Which share of Sb replaced by As gives SrZn2Sb2 (P-3m1) a mean nearest-neighbour distance of 2.804 Å? We accept any result within 0.008 Å. To find out, we run PET-OMAD-S calculations in UPET 0.3.1. Keep in mind that only a few settings are available. They are 0, 16.7, 66.7, 83.3 and 100 %.

Let us start with 83.3 %. The result is 2.642 Å.

The target is higher than this. With only one run, the direction is unknown. So we also calculate at 16.7 %, which yields 2.730 Å.

The last step went the right way. It did not go far enough. So we continue to 0 %, which gives 2.805 Å.

This is within the tolerance. So the search stops here.

We can also estimate the exact setting. Interpolating between the runs, exactly 2.804 Å is reached at about 0.2 %.